Screening of crystals that contain sodium by minimum direct gap

A minimum direct gap of 5.891 eV, within 0.300 eV, was sought among 15 crystals that contain sodium by calculating one candidate at a time with HSE06@PBE in GPAW. The geometries were taken from an earlier relaxation with PBEsol. The candidates are listed below together with their known mean atomic mass.

| candidate | structure | mean atomic mass (u) |
|---|---|---|
| KNaTa2O6 | Amm2 | 52.00 |
| KNaGeF6 | F-43m | 27.63 |
| Cs4NaLiSb2Cl12 | I4/mmm | 61.52 |
| NaCO2 | P2_1/c | 16.75 |
| Na2TaNbO6 | P4/m | 41.58 |
| NaMgSb | P4/nmm | 56.35 |
| NaAlH4 | P4_2/nmc | 9.00 |
| Na5Br2Cl3 | C2/m | 38.11 |
| NaLiP2Se4 | Cm | 50.97 |
| Na2NbBiO6 | R3 | 44.39 |
| Na2SiO3 | Cmc2_1 | 20.34 |
| NaGaS2 | I4/mcm | 39.21 |
| NaLi3H8N4 | I-4 | 6.74 |
| NaF | P6_3/mmc | 20.99 |
| NaYF4 | R-3m | 31.31 |

The selection was guided by earlier results for crystals that contain sodium, in which a higher mean atomic mass is mostly accompanied by a smaller minimum direct gap. A value of 4.211 eV was obtained for the first candidate, Na2TaNbO6. A crystal with a lower mean atomic mass was needed after this low value, and NaYF4, at 31.31 u, was calculated, giving 9.022 eV. The two most recent results, joined by a straight line, point to a mean atomic mass of roughly 37.99 u. Na5Br2Cl3, with 38.11 u, is the nearest remaining candidate, and its calculation gave 5.804 eV. The search was accordingly concluded, this crystal being the one that was looked for.